This search identifies, among 10 crystals of four elements, a crystal whose transverse speed of sound equals 2.3 km/s within 0.1 km/s, calculating one candidate at a time (PBEsol, VASP).

Already known for all candidates is the mean atomic mass, shown below.

```
candidate	structure	mean atomic mass (u)
TiSi2GeO8	P-1	25
Al4NiPt2Ru	Pmmm	82
K4Mg4SbP3	I4mm	39
Al2GaIn2As5	R3m	73
ScZn2PN4	I-4	33
TaNbGa2O8	P2	45
InAuPdSb	P3m1	135
Mg4SiGeO8	P3m1	23
ScGa2InO6	P3m1	40
NbVAg2O6	Fm-3m	46
```

Earlier results for crystals of four elements show that a higher mean atomic mass mostly goes with a lower transverse speed of sound, which guides the choice.

The calculation begins with Al2GaIn2As5 and yields 2.6 km/s. Too high. A higher mean atomic mass is needed, so Al4NiPt2Ru (mean atomic mass 82 u) is calculated, giving 2.5 km/s. To lower the result, the next candidate has a higher mean atomic mass: InAuPdSb at 135 u, yielding 1.7 km/s. The search ends without a match. The results so far and the guiding rule place the wanted mean atomic mass between 82 u and 135 u, but no untried candidate falls in this interval. The closest result is that of Al4NiPt2Ru, at 2.5 km/s.